Calculations with HSE06+BSE, performed in VASP, are used to locate the pressure at which BN (R3m) has an energy of the first bright exciton of 5.183 eV, within 0.007 eV. The crystal structures used here had previously been relaxed with r2SCAN+rVV10. Within this study, a crystal can be computed at 0, 1.5, 3 and 4.5 GPa only.

A first calculation at 1.5 GPa yields 5.240 eV. This is too high, and a single run does not show which way to go, so a second run is made at 4.5 GPa. It gives 5.330 eV. Drawing a straight line through the last two points places the target near -0.4 GPa. The run is made at 0 GPa, the nearest possible setting, and returns 5.184 eV. That is close enough to the target of 5.183 eV, so the search stops after three runs.